## Crystals that contain chlorine: screening for a given volume per atom

The question is which of 16 crystals that contain chlorine has a volume per atom of 24.9 Å³, within 0.9 Å³. I calculated candidates one at a time using PBEsol in VASP.

This table gives the mean atomic mass of each candidate, known before the search.

| candidate | structure | mean atomic mass (u) |
|---|---|---|
| TiHClO | Pmm2 | 25.1 |
| Li4BrCl3 | P4/mmm | 26.8 |
| LaB2ClO4 | P-1 | 32.5 |
| RbNiCl3 | P6_3/mmc | 50.1 |
| Cs3KPd2Cl8 | Fmmm | 66.7 |
| Na2MgCl4 | Pbam | 30.3 |
| LiAgAsCl | Pmmn | 56.3 |
| MgZnCl4 | Pc | 38.6 |
| FeCl3 | ReO3 type | 40.5 |
| NaCdCl3 | cubic perovskite | 48.4 |
| Rb2ZnPtCl6 | P-3m1 | 64.4 |
| Cs2ClF | P4/mmm | 80.1 |
| Co2NCl | P-4m2 | 41.8 |
| LaCN2Cl | P2_1/m | 42.9 |
| K4Cl3F | Pm-3m | 35.2 |
| Mg2Cr2P2BrCl | Cmm2 | 41.2 |

In earlier results for crystals that contain chlorine, the volume per atom is mostly larger when the mean atomic mass is higher. This trend guides the choice.

I started with Mg2Cr2P2BrCl, which gives 23.3 Å³. Below the target, so I went to a higher mean atomic mass. Co2NCl (41.8 u) gives 12.2 Å³. The result for Co2NCl moved away from the target, against the rule of thumb, so mean atomic mass is not all that counts. I continued the search. Since the result is below the target, I picked Cs3KPd2Cl8, with a higher mean atomic mass of 66.7 u. Its result is 34.2 Å³. The linear estimate from the last two points gives a mean atomic mass of about 56.2 u. Of the remaining crystals, LiAgAsCl comes closest at 56.3 u, with 19.7 Å³. Drawing a straight line through the last two results points to a mean atomic mass near 60.0 u. I ran Rb2ZnPtCl6, with 64.4 u, and got 25.0 Å³. This crystal is the match, and the search is finished after five runs.